## Finding the biaxial strain in the (110) plane that gives GaAlP2 (P-4m2) a set density

The density of GaAlP2 (P-4m2) depends on the biaxial strain in the (110) plane. We look for the setting that gives 3.207 g/cm³, within 0.005 g/cm³. Each run uses PET-OMAD-S in UPET. We restrict the search to the settings we can compute, which are 0, +1.2, +2.4 and +3.6 %.

The search starts at 0 %, with a result of 3.245 g/cm³. Physics points the way here: stretching a crystal usually lowers its density. With the value too high, we pick +1.2 %. The result is 3.208 g/cm³. That is close enough to 3.207 g/cm³, and we stop here after two runs.